I looked for the pressure that brings the volume per atom of CoNi3Si3Ge (Pm) to 11.84 Å³, within 0.02 Å³, using PBEsol in the unnamed plane-wave code and trying one setting after another. I should add that I can only run the calculations at 0, 1.5, 3 and 6 GPa and at nothing in between.

The first setting was 0 GPa, with a result of 12.03 Å³. Since the value was too high and pressure lowers the volume per atom, the sensible next step was 1.5 GPa. It gave 11.93 Å³.

The last two runs, joined by a straight line, point to about 2.9 GPa. I ran the nearest setting available, 3 GPa, which came out at 11.84 Å³. Since this lies within the tolerance, the search was complete after three runs.